Calculations with rSCAN in VASP are used to find which of 8 crystals of space group Pnma has a band gap of 6.753 eV. Candidates are taken one by one, and a deviation of up to 0.080 eV is accepted.

Previous calculations provide the volume per atom for all candidates:

| candidate | volume per atom (Å³) |
|---|---|
| AlHO2 | 7.27 |
| YHO2 | 11.95 |
| YbH2 | 10.91 |
| GaHO2 | 8.18 |
| HfO2 | 9.74 |
| ScHO2 | 9.83 |
| TiSO5 | 13.63 |
| TiO2 | 16.68 |

The search relies on a trend seen in earlier results for crystals of space group Pnma. Those with a larger volume per atom mostly have a smaller band gap.

The search starts with GaHO2, which gives 4.313 eV.

Too low. The search moves to a smaller volume per atom and takes AlHO2 (7.27 Å³). Its result is 6.726 eV.

This is the crystal the search was aiming for.